# The density of KCu4Se3 (P4/mmm) as a function of strain along [100] under uniaxial stress

The question here: at what strain along [100] under uniaxial stress does the density of KCu4Se3 (P4/mmm) reach 5.416 g/cm³, within 0.007 g/cm³? We answer it with MACE-MPA-0 calculations in MACE 0.3.16. Keep in mind that the runs are limited to -1.2, 0, +1.2 and +2.4 %.

A first run at +1.2 % comes out at 5.366 g/cm³. The current value is too low. From physics, stretching a crystal usually lowers its density, so the search moves on to -1.2 %. The result is 5.435 g/cm³.

Going by a straight line through the two latest runs, the target sits at about -0.5 %. We run at 0 % and obtain 5.402 g/cm³. No setting works here. The settings -1.2 % and 0 % are neighbours, and the target 5.416 g/cm³ falls between their results without either being close enough. The best we can do is 0 %, at 5.402 g/cm³. Interpolating linearly, the target would be hit at about -0.5 %.

Here are all of these runs together, in the order in which we did them.

| strain (%) | density (g/cm³) |
|---|---|
| 1.2 | 5.366 |
| -1.2 | 5.435 |
| 0 | 5.402 |